This search looked for the biaxial strain in the (110) plane at which ScVO4 (I4_1/amd) had a strain normal to the plane of -3.511 %, within 0.400 %. All runs used HSE06 in VASP 6.6.1. The available settings were -3, -1.5, +1.5 and +3 %, and no runs were made at other values.

A first run was made at -1.5 %. It gave 1.806 %. Because a crystal that is stretched in a plane usually gets thinner across it, a value that was too high pointed towards +3 %. The run at +3 % gave -3.453 %. This was within the tolerance, and the search ended there.